We search 16 crystals of space group Pmm2 for one with a bulk modulus of 50.96 GPa, give or take 9.00 GPa, running PET-OMAD-S in UPET for one candidate at a time.

The volumes per atom of the candidates come from earlier calculations and are listed below.

| candidate | volume per atom (Å³) |
|---|---|
| Ti2TaMoSi4 | 14.660 |
| Ta2NbVC4 | 10.495 |
| Ge5C7 | 10.840 |
| HfTi3Si8 | 14.415 |
| Al4SbAs2P | 23.599 |
| GaAg6Sb | 17.523 |
| HfTa2MoC4 | 11.041 |
| Al4Sb3P | 26.625 |
| Ag3Hg3Sn2 | 20.830 |
| ZrNb3Si4 | 16.241 |
| AlGaSbP | 24.235 |
| PtRuW2 | 14.769 |
| TaNb3Sb4 | 20.745 |
| GePb6C5 | 20.075 |
| Al2In2As3P | 24.696 |
| Al2GaInSb4 | 30.215 |

For crystals of space group Pmm2, earlier results link a larger volume per atom to a lower bulk modulus in most cases. That guides which candidate comes next.

1. Starting candidate ZrNb3Si4. Result: 151.19 GPa.
2. We need a lower value and turn to Al4SbAs2P, with a larger volume per atom of 23.599 Å³. It returns 65.50 GPa.
3. The linear estimate from the last two results points to a volume per atom near 24.848 Å³. The closest remaining candidate is Al2In2As3P, at 24.696 Å³. Result: 63.35 GPa.
4. Above target, so a larger volume per atom is next: Al4Sb3P (26.625 Å³) gives 56.28 GPa.

This crystal fits 50.96 GPa, so the search closes after four runs.